Tuning the lattice parameter a of Si3GeC4 (R3m) by pressure

Aim of this experiment: find the pressure that brings the lattice parameter a of Si3GeC4 (R3m) to 2.887 Å (tolerance 0.005 Å). Method: PET-OMAD-S, as implemented in UPET. Keep in mind that calculations are possible at 0, 5, 10, 15 and 20 GPa and at no other settings.

Run 1 is made at 0 GPa. Result: 2.927 Å. Known from physics: pressure usually shortens the lattice parameters. With the current value too high, the search moves to 5 GPa and obtains 2.896 Å. The last change helped but did not go far enough. Going on to 10 GPa gives 2.870 Å. The search ends without a match. The settings 5 GPa and 10 GPa are neighbours, and the target of 2.887 Å lies between their results, but neither result is within the tolerance. The closer of the two is 5 GPa, with 2.896 Å. A straight line between the two results reaches the target at about 6.7 GPa.